The aim is the strain along [0001] under uniaxial stress at which CoIr (R-3m) has a maximum atomic spin moment of 1.493 μB, to within 0.006 μB. Calculations use PBE in FLEUR. The calculations start from structures already relaxed with PBEsol. The available settings are -2.4, -1.2, 0, +1.2 and +2.4 %. No other setting can be run.

At 0 %, the first calculation gives 1.526 μB. The value is too high. One run gives no direction, so the next run is at -1.2 %, giving 1.496 μB. This is within the tolerance. The search is complete after two runs.